Using PBEsol in VASP 6.6.1, we look for the biaxial strain in the (0001) plane that brings the density of ZrHfN2 (P-6m2) to 10.86 g/cm³, within 0.02 g/cm³. What we have to work with is a fixed set of settings, namely -3, -2, -1 and 0 %.

First we try 0 %. That gives 10.69 g/cm³. What we have so far is too low. Physics helps here: stretching a crystal usually lowers its density. Following that, the next setting is -2 %, and it gives 11.01 g/cm³. From the last two runs, a straight line suggests about -1.1 %. So -1 % is next, being the nearest we have, and it comes out at 10.85 g/cm³. So we have hit the target of 10.86 g/cm³ within the tolerance, and it took three runs in total.